At which biaxial strain in the (100) plane does Sr3ZrHfTiO9 (Amm2) have a volume per atom of 13.10 Å³, within 0.03 Å³? To find out, we run r2SCAN calculations in VASP at several settings. Here the available settings are -1.5, -0.75, 0, +0.75 and +1.5 %, and results exist for no others.

The search opens with a run at 0 %, which gives 13.40 Å³. The result up to now is too high. It is known that stretching a crystal usually gives it more volume, so the setting should be changed in that sense, and we therefore try -1.5 %, obtaining 13.11 Å³. Since this lies within the tolerance of the target value, we stop here, having made two runs in total.